Task: find the biaxial strain in the (100) plane at which the strain normal to the plane of Al4Ni3 (C2/m) reaches -1.229 %, within 0.200 %. We answer this with EAM calculations in LAMMPS 22 Jul 2025. Only the settings -2.4, -1.2, +1.2 and +2.4 % can be used for the runs.

We start at -1.2 %. The result is 1.196 %.
So far the result is too high. We use a known fact here: a crystal that is stretched in a plane usually gets thinner across it. This points to +2.4 %, which gives -2.554 %.
We draw a straight line through the last two results. It meets the target at about +1.1 %. We run at +1.2 %, the closest setting we have, and get -1.238 %.
This lies within the tolerance. The search took three runs.